### The surface energy of films that contain tungsten: looking for a target value

The question in this section is which of 12 films that contain tungsten has a surface energy of 1.0 J/m², to within 0.1 J/m². The surface energy was calculated one candidate at a time with PET-OMat-S in UPET 0.3.1.

The table below lists the mean nearest-neighbour distance of each candidate, taken from earlier calculations.

```
candidate	crystal structure	film	mean nearest-neighbour distance (Å)
ZrHfWN3(010)	Imm2	4.5 Å	2.163
TaW3(010)	Cmmm	6.8 Å	2.726
WMo2(001)	Fmmm	6.7 Å	2.679
WPbO4(001)	I4_1/a	6.1 Å	1.941
HfWC(11-20)	P3m1	7.7 Å	2.107
NbW(010)	Cmmm	18.2 Å	2.765
WMo(110)	CsCl type	11.1 Å	2.683
HfCo2WSi2(010)	Pmc2_1	21.2 Å	2.391
WP2(010)	C2/m	4.7 Å	2.387
MnWSi2(010)	Amm2	9.0 Å	2.404
WB(110)	I4_1/amd	6.6 Å	2.018
WMo5(100)	P2/m	10.8 Å	2.607
```

The choice of candidates was guided by earlier results for films that contain tungsten, in which a larger mean nearest-neighbour distance is mostly accompanied by a higher surface energy. The search started with WPbO4(001), giving a surface energy of 0.2 J/m². As this is too low, a crystal with a larger mean nearest-neighbour distance was needed, and ZrHfWN3(010), at 2.163 Å, gives 0.9 J/m². As this falls within the tolerance, this crystal is the one sought, and no further crystals were examined.